What strain along [001] under uniaxial stress brings the volume per atom of In6Bi2Sb3P (Cm) to 34.209 Å³, within 0.020 Å³? This was settled by calculations with PBEsol, using the unnamed code. Calculations are restricted to the settings 0, +1, +2 and +3 %, and no others can be run.

First, a run at +1 % was made, giving 34.096 Å³.

So far the value is too low. The next setting, +2 %, was picked on the side indicated by the fact that stretching a crystal usually gives it more volume, and it gave 34.222 Å³.

The tolerance is met by this value, so the search was concluded.